## Looking among crystals that contain aluminium for one with a given formation energy

Here the task is to pick, out of 11 crystals that contain aluminium, one whose formation energy is -0.18 eV/atom, within 0.02 eV/atom. Each candidate is run separately with LDA in VASP 6.6.1.

For each candidate, the volume per atom is available from earlier calculations:

```
candidate     structure  volume per atom (Å³)
AlCuPt2          I4/mmm                 13.39
AlNi               R-3m                 11.88
Al4Ni3Cu           Cmmm                 11.67
Al3In3Sb5As        P3m1                 30.10
Al4AsP3            Amm2                 20.71
AlInSbP              Pm                 26.48
Al3Cu4           I4/mmm                 12.43
Al3AsP2            Imm2                 20.90
GaAlSb2           F-43m                 28.31
Sc8AlInN10         P2/m                 10.79
NbCr2Al2MoC2       P3m1                 12.06
```

Among crystals that contain aluminium, a larger volume per atom mostly goes with a higher formation energy, at least in earlier results. That is a useful guide here.

I began with GaAlSb2 and got a formation energy of -0.13 eV/atom.

Too high. Moving to a smaller volume per atom, the next candidate is AlInSbP at 26.48 Å³, giving -0.19 eV/atom.

This crystal matches -0.18 eV/atom within tolerance, which ends the search.